We looked for the biaxial strain in the (100) plane that brings the volume per atom of TiCo2Ni (P4/mmm) to 11.65 Å³, with a tolerance of 0.02 Å³, using MACE-MPA-0 in MACE. Our choice was restricted to the settings we could actually run, which were -1.6, -0.8, 0, +0.8 and +1.6 %.

We started at 0 % and got 11.76 Å³. So far the value is too high. We know that stretching a crystal usually gives it more volume, so the next step was -0.8 %, which gave 11.66 Å³. This meets the target of 11.65 Å³ within the tolerance, which ends the search.